## Matching a required shear modulus within a set of crystals that contain scandium

Calculations with SevenNet-l3i5 in SevenNet were run one candidate at a time to find which of 11 crystals that contain scandium gives a shear modulus of 15 GPa within 2 GPa.

Earlier calculations had given the following values of volume per atom for the candidates.

| candidate | volume per atom (Å³) |
|---|---|
| ScInCu2O4 (C2/m) | 13.6 |
| Sc2AlInN4 (Cm) | 11.2 |
| Sc2V2CuIr (P4/mmm) | 16.4 |
| ScAlSb2 (P4/mmm) | 25.3 |
| CaSc2HfO6 (R3) | 12.7 |
| Sc3AgAs2Se2 (P-4m2) | 28.7 |
| Sc3CuO (Pm-3m) | 16.2 |
| ScGaP2O8 (P-4) | 18.0 |
| ScN (zinc blende) | 14.7 |
| LuScSi2O7 (C2) | 12.2 |
| ScZrVMn (Pmmm) | 17.5 |

Earlier results for crystals that contain scandium showed that those with a larger volume per atom mostly had a lower shear modulus. This trend was used to choose the next candidate.

Run one was done for ScN and gave 46 GPa. The value was above the target. ScGaP2O8 followed, with a larger volume per atom of 18.0 Å³, and yielded 14 GPa. This crystal satisfied the criterion, and the search was closed.